The Drude plasma energy of NbAl3 (I4/mmm) is to be brought to 1.77 eV, within 0.01 eV, by choosing the pressure. Calculations use PBEsol in VASP 6.6.1. Only the settings 0, 5, 10 and 15 GPa are available for calculation.

Starting at 5 GPa, the result is 1.69 eV.

The value is too low. The direction is not yet known, so a further run is made at 15 GPa. It yields 1.77 eV. The deviation from 1.77 eV is within the tolerance. In total, the search took two runs.